# Determination of the strain along [010] under uniaxial stress yielding a specified band gap for Si2Ge3PbN8 (Pm)

A band gap of 1.125 eV, within 0.009 eV, was sought for Si2Ge3PbN8 (Pm) by varying the strain along [010] under uniaxial stress. All runs were performed with PBE in VASP 6.6.1. Results can be obtained at -3.6, -2.4, -1.2 and 0 %, and at no other settings.

Initially, a value of 1.178 eV was obtained at 0 %.

Since the first run, at the outermost setting, gave too high a value, only one direction was left open. Accordingly, -2.4 % was examined next, and 1.064 eV was obtained.

According to a straight line through the two latest results, the target lies at about -1.1 %. At -1.2 %, the nearest possible setting, 1.128 eV was obtained.

As this falls within the tolerance, no further settings were examined.